Question for this entry: at which pressure does the lattice parameter a of Si2GeO6 (C222) come to 5.0346 Å (within 0.0050 Å)? I answer it with rigid-ion Morse runs in LAMMPS 22 Jul 2025. Runs are possible at 0, 2, 4, 6 and 8 GPa and at no other setting.

First setting tried: 0 GPa. Result: 5.0995 Å. So far the result is too high. I know that pressure usually shortens the lattice parameters, so the next setting to try was 2 GPa. It gave 5.0714 Å.

A straight line through the last two runs reaches the target at about 4.6 GPa. The nearest setting available is 4 GPa, which gives 5.0445 Å. Still short of the target after a step the right way. I tried 6 GPa, further on: 5.0187 Å. The search ends here. 5.0346 Å lies between what 4 GPa and 6 GPa give, and there is nothing available between them. Both results are outside tolerance. Closest: 4 GPa, 5.0445 Å. Linear estimate for the target: about 4.8 GPa.